The task is to identify which of 10 point defects in crystals that contain sulfur has a change in volume per atom of -1.32 %, within 0.10 %. The change in volume per atom is calculated for one candidate at a time with PBE+D3(BJ) in GPAW 26.7.0. Earlier calculations provide the distance to the site's neighbours for each candidate. These values are given in the following table.

| candidate | crystal structure | defect | mean distance to neighbours (Å) |
|---|---|---|---|
| PtSnSe3S | P3m1 | Cl-doped, cell of 24 atoms | 2.56 |
| TaMoSeS3 | P3m1 | In-doped, cell of 24 atoms | 2.58 |
| W3MoSe4S4 | P-6m2 | As-doped, cell of 36 atoms | 2.54 |
| WMoSe2S2 | P3m1 | I-doped, +1.5% biaxial strain in the (0001) plane, cell of 24 atoms | 2.77 |
| W2SeS3 | P3m1 | 8.33% P | 2.41 |
| W4Te3S5 | P3m1 | Ta-doped, cell of 36 atoms | 2.46 |
| ReW2MoS8 | Pmm2 | Ta-doped, cell of 24 atoms | 2.44 |
| ZrMoS4 | Pmma | 12.5% Br | 2.66 |
| VMoSe3S | P3m1 | 8.33% P, −1% biaxial strain in the (0001) plane | 2.40 |
| NbMoSeS3 | P3m1 | Bi-doped, cell of 24 atoms | 3.04 |

Within point defects in crystals that contain sulfur, earlier results show a larger change in volume per atom for most of those with a larger distance to the site's neighbours. This serves as a guide in choosing among the candidates. For Ta-doped W4Te3S5, the first candidate, the calculated change in volume per atom is -0.06 %. Since the result exceeds the target, the next candidate should have a smaller distance to the site's neighbours. This is VMoSe3S with 8.33% P (2.40 Å), which gives -1.30 %. The crystal sought has thus been found after two runs.